For In2SiGeO7 (Cm), find the strain along [100] under uniaxial stress at which the volume per atom comes to 12.417 Å³ within 0.007 Å³. Each run is a calculation with PBEsol in VASP. The setting must be one of -1.5, -0.75, 0, +0.75 and +1.5 %, as no other runs are possible.

The first run, at 0 %, gives 12.478 Å³. Here the value is too high. It is known that stretching a crystal usually gives it more volume, so −0.75 % is chosen next. The run gives 12.446 Å³.

The straight line through the last two points meets the target near −1.43 %. Next, then, is −1.5 %, with 12.414 Å³. Since this lies within the tolerance of the target value, no further runs are needed.

For reference, here are all the runs in the sequence in which they were made.

```
strain (%)  volume per atom (Å³)
0                         12.478
−0.75                     12.446
−1.5                      12.414
```